At what pressure is the lattice thermal conductivity at 300 K of InP (zinc blende) equal to 44.87 W/(m K), within 1.00 W/(m K)? PBEsol calculations in VASP give the answer. The available settings are 0, 1.5, 3 and 6 GPa, and no others can be run.

Starting at 0 GPa gives 66.50 W/(m K). Starting at the extreme setting left a value that is too high. Every remaining setting lies on one side. The next run uses 1.5 GPa and gives 63.51 W/(m K). The direction holds, so the next run continues to 6 GPa. It gives 44.67 W/(m K). Close enough to the target. Search finished after three runs. Interpolation puts the exact value of 44.87 W/(m K) at about 5.95 GPa.